**Share of Mg replaced by Al as a means of setting the lattice parameter c of MgSi2 (R-3m)**

Using GPAW with WC, we determine the share of Mg replaced by Al at which the lattice parameter c of MgSi2 (R-3m) comes to 14.17 Å, allowing a tolerance of 0.04 Å. Runs are limited to 0, 25, 50, 75 and 100 %, and no intermediate settings are available.

A first calculation is made at 50 % and gives 14.02 Å.

Because this is below the target and one run cannot show the trend, a second run at 75 % is needed. It yields 13.81 Å.

From the last two runs, a linear estimate puts the target at roughly 32 %. The run at 25 %, the nearest available setting, gives 14.20 Å.

This lies within the tolerance, and the search is complete after three runs in total.

The table below gives the complete set of runs described here, in chronological order.

<table>
<tr><th>share replaced (%)</th><th>c (Å)</th></tr>
<tr><td>50</td><td>14.02</td></tr>
<tr><td>75</td><td>13.81</td></tr>
<tr><td>25</td><td>14.20</td></tr>
</table>